Biaxial strain in the (001) plane required for a chosen Fermi velocity in NiSi2 (fluorite)

We looked for the biaxial strain in the (001) plane that brings the Fermi velocity of NiSi2 (fluorite) to 6.64 ×10⁵ m/s (tolerance 0.01 ×10⁵ m/s), calculating with WC in SIESTA. Calculations can only be run at the following settings: -1.5, -0.75, 0, +0.75 and +1.5 %.

The run at 0 % comes out at 6.77 ×10⁵ m/s.

The value lies above the target, so a second point at -0.75 % was calculated to fix the direction. It gives 6.71 ×10⁵ m/s.

Drawing a straight line through the last two results suggests about -1.63 %. The nearest setting we can use is -1.5 %, giving 6.64 ×10⁵ m/s.

That is within the tolerance of the target, so the search stops here.